**Searching crystals of three elements for a wanted effective hole mass**

Here we have 8 crystals of three elements, and we want the one whose effective hole mass is 1.06 mₑ, give or take 0.08 mₑ. The effective hole mass of each candidate gets calculated with r2SCAN in VASP, one after the other. Earlier calculations have the band gap for all the candidates, listed below.

\begin{tabular}{lrr}
\hline
candidate & structure & band gap (eV) \\
\hline
Ti5SiN8 & F-43m & 0.73 \\
In3As2P & C222 & 0.38 \\
Ta2MoO8 & Cmm2 & 1.58 \\
LiGaO2 & Pna2\_1 & 3.92 \\
CaSiO3 & cubic perovskite & 4.81 \\
SrBrCl & Cmmm & 5.49 \\
Ge4Se7S & C2 & 2.05 \\
Sc4Al3N7 & R3m & 0.68 \\
\hline
\end{tabular}

Going by earlier results for crystals of three elements, those whose band gap is larger mostly have an effective hole mass that is larger. That steers the next pick.

1. The first candidate is SrBrCl, and it gives 2.70 mₑ.
2. The result exceeds the target, and the search turns to a smaller band gap. The choice is Ge4Se7S, at 2.05 eV, which yields 0.53 mₑ.
3. Below the target. Next is LiGaO2, whose band gap is larger at 3.92 eV, giving 1.16 mₑ.

Between 2.05 eV and 3.92 eV: that's the band gap the wanted crystal should have, judging by the results and the rule we followed. Unfortunately, none of the untried candidates has a band gap in that interval, so there's nothing left to pick. Of the three runs we made, the one that got nearest was for LiGaO2, at 1.16 mₑ.